**A crystal with a target longitudinal speed of sound among crystals that contain molybdenum**

I wanted to find, among 16 crystals that contain molybdenum, one with a longitudinal speed of sound of 5.7 km/s give or take 0.1 km/s. Each candidate was calculated in turn with r2SCAN in the unnamed code. I collected the mean nearest-neighbour distance of the candidates from earlier calculations in this table:

| candidate | mean nearest-neighbour distance (Å) |
|---|---|
| Ta2MoN3 (P-6m2) | 2.2069 |
| VMoSi2Ge2 (Aem2) | 2.5983 |
| Mo2SiGe3 (Amm2) | 2.6361 |
| TiV2MoN4 (P3m1) | 2.0856 |
| TiNbMo2 (P2/m) | 2.7196 |
| Zr3MoN4 (P-6m2) | 2.2328 |
| MoSb (CsCl type) | 2.8610 |
| Mo2AlC (P-6m2) | 2.3185 |
| VNi4Mo (Pmmn) | 2.5073 |
| ZrNb2MoN4 (P-6m2) | 2.1918 |
| TiMo3 (P2/m) | 2.6707 |
| NbAlMoC (P-6m2) | 2.3067 |
| TaW2Mo (P4mm) | 2.7531 |
| NbW4Mo (C2/m) | 2.7473 |
| NbMo3 (P2/m) | 2.7472 |
| TiMo2 (CdI2 type) | 2.6926 |

For crystals that contain molybdenum, earlier results show that those with a larger mean nearest-neighbour distance mostly have a lower longitudinal speed of sound, so I used that to guide the choice.

1. I started with Ta2MoN3, which gives 6.9 km/s.
2. Since the value is too high, the next choice is VNi4Mo, whose mean nearest-neighbour distance is larger at 2.5073 Å. The result is 6.5 km/s.
3. With the value too high, the next candidate is TiMo2, with a larger mean nearest-neighbour distance (2.6926 Å). It yields 6.0 km/s.
4. Linearly, the last two results point to a mean nearest-neighbour distance of about 2.8038 Å. The nearest remaining crystal is TaW2Mo with 2.7531 Å. It comes out at 5.2 km/s.
5. A straight line through the last two results puts the target at a mean nearest-neighbour distance of about 2.7153 Å. Of the candidates left, TiNbMo2 comes nearest with 2.7196 Å, and it gives 5.7 km/s.

So this is the crystal I was looking for.